This section looks for the biaxial strain in the (100) plane at which the density of Si3Ge (P-4m2) is 3.16 g/cm³, within 0.01 g/cm³. All runs use MACE-MPA-0 in MACE. The accessible settings are limited to -3, -1.5, 0, +1.5 and +3 %, and no intermediate values can be run.

At 0 %, the first run gives 3.09 g/cm³.

So far the result is too low, and stretching a crystal usually lowers its density. This points to -1.5 % as the next setting, which yields 3.16 g/cm³.

The search is complete, since this value is within the tolerance.